### The maximum zone-centre phonon frequency without LO shift of crystals of the CsCl type that contain cobalt: a targeted search

Among 8 crystals of the CsCl type that contain cobalt, we seek one whose maximum zone-centre phonon frequency without LO shift equals 83 cm⁻¹ within 5 cm⁻¹. The maximum zone-centre phonon frequency without LO shift is computed with SevenNet-0 in SevenNet 0.13.0, for a single candidate per run. We already know the mean atomic mass of all candidates, as listed here.

```
candidate  mean atomic mass (u)
CoCu                      61.24
TiCo                      53.40
CoSi                      43.51
HfCo                     118.71
FeCo                      57.39
GaCo                      64.33
AlCo                      42.96
CoGe                      65.78
```

Among crystals of the CsCl type that contain cobalt, a higher mean atomic mass mostly goes with a lower maximum zone-centre phonon frequency without LO shift, as earlier results show. We use this to choose which candidate to calculate.

1. For CoGe, the first candidate, the maximum zone-centre phonon frequency without LO shift is 132 cm⁻¹.
2. The result is above the target. We therefore choose a candidate with a higher mean atomic mass, namely HfCo (118.71 u), and obtain 82 cm⁻¹.

This crystal is therefore the one we were looking for, and the search ends after two runs.